We looked for the thickness of a film with (111) faces that brings the density of states near the Fermi level of RuGe2 (fluorite) to 0.645 states/eV per atom, with a tolerance of 0.003 states/eV per atom, using PBEsol in GPAW 26.7.0. Only the settings 6.8, 10.2, 13.5 and 16.9 Å were possible for the runs.

We started at 13.5 Å and got 0.653 states/eV per atom. Since this is too high and we do not yet know which way the value changes, we also ran 10.2 Å, which gives 0.646 states/eV per atom. This is close enough to 0.645 states/eV per atom, and we are done after two runs.